r2SCAN calculations in the unnamed plane-wave code, one candidate at a time, seek a longitudinal speed of sound of 5.846 km/s (within 0.200 km/s) among 11 crystals that contain tin. The mean nearest-neighbour distance of each candidate is known from earlier calculations:

```
candidate           mean nearest-neighbour distance (Å)
GeSn2Te2Se2 (C2/m)                                2.877
HfSiGeSnO8 (Cmm2)                                 1.861
LiCo2Sn (Heusler)                                 2.545
Si3Sn5 (P-43m)                                    2.648
Si2Ge3Sn (Cmc2_1)                                 2.436
AgPdSn2 (P-3m1)                                   2.755
ZrGe2SnO8 (P-1)                                   1.906
Mg2SnS3 (Immm)                                    2.624
Ge11Sn (P3m1)                                     2.479
ZnSnO3 (C2/m)                                     1.959
Ir3Sn2S2 (R-3m)                                   2.456
```

For crystals that contain tin, earlier results link a larger mean nearest-neighbour distance mostly to a lower longitudinal speed of sound. The search uses this to choose candidates.

First candidate: ZrGe2SnO8, giving 7.963 km/s. Since the value is too high, the search moves to a larger mean nearest-neighbour distance: Si2Ge3Sn (2.436 Å), giving 5.582 km/s. Too low. Next is ZnSnO3, whose mean nearest-neighbour distance is smaller at 1.959 Å, giving 5.721 km/s. With the result inside the tolerance of the target, this crystal is the one sought. The search took three runs.